Among 12 films with (110) faces that contain selenium, the one with an electron affinity of 2.53 eV is to be found, to within 0.07 eV. The candidates are calculated one at a time in the unnamed code with PBEsol.

The table below gives the mean nearest-neighbour distance for each candidate, as obtained in earlier calculations.

```
candidate	crystal structure	film	mean nearest-neighbour distance (Å)
Pb5Te4Se(110)	I4/mmm	9.6 Å	3.0908
SnPb4Se5(110)	I4/mmm	12.1 Å	2.8330
Th5Si5Se4O16(110)	–	13 Å, Se at the surface	1.8497
Sn3Se3S2O(110)	–	8 Å, O at the surface	2.4071
SnSeS(110)	Imma	5.3 Å	2.5192
Pb2SeS(110)	P4mm	9.2 Å	2.8250
BaSe(110)	rock salt	6.9 Å	3.2067
Cs2Pt3Se2S2(110)	Fmm2	5.6 Å	2.5313
HfCu2Se3(110)	C2/m	7.5 Å	2.3674
SnPbSe2(110)	–	9 Å, Sn at the surface	2.8143
CdSe(110)	rock salt	4.0 Å	2.5853
PdSe2(110)	Pa-3	4.5 Å	2.3777
```

In earlier results for films with (110) faces that contain selenium, crystals with a larger mean nearest-neighbour distance mostly showed a smaller electron affinity. Candidates are therefore picked with this trend in mind.

The first candidate is Pb2SeS(110), for which an electron affinity of 3.74 eV is obtained. A larger mean nearest-neighbour distance should bring the value down, so BaSe(110) is chosen, with 3.2067 Å. Its result is 2.49 eV. This crystal is therefore the one that was looked for, and the search is complete.